This section looks for an electron affinity of 4.7 eV among 10 films that contain phosphorus, with a tolerance of 0.1 eV. Calculations use PBE+D3(BJ) in GPAW 26.7.0 and are done one by one. Before these calculations, all structures had been relaxed with PBE.

For each candidate, the band gap from earlier calculations is shown in the table.

| candidate | crystal structure | film | band gap (eV) |
|---|---|---|---|
| Al2GaP3(010) | Cc | 5.8 Å | 0.459 |
| AlInP2(11-20) | R3m | 6.1 Å | 0.663 |
| GaInSbP(11-20) | R3m | 8.6 Å | 0.868 |
| Al2PN(11-20) | P3m1 | 7.0 Å | 1.532 |
| GaP(10-10) | wurtzite | 13.4 Å | 1.430 |
| Ga3SbAsP(010) | Cm | 4.1 Å | 1.435 |
| Ga3In2P5(100) | Imm2 | 6.0 Å | 0.704 |
| Li4CdP2(11-20) | R-3m | 8.7 Å | 1.045 |
| GaAlP2(11-20) | R3m | 3.9 Å | 2.105 |
| LiZnP(110) | half-Heusler | 6.1 Å | 0.813 |

Earlier results for films that contain phosphorus show that those with a larger band gap mostly have a smaller electron affinity. This guides the choice.

We start with Ga3SbAsP(010), which gives 3.8 eV. This is too low. A crystal with a smaller band gap is next: AlInP2(11-20), with 0.663 eV. It gives 4.8 eV. That is within the tolerance, so this crystal is the one sought. The search took two runs.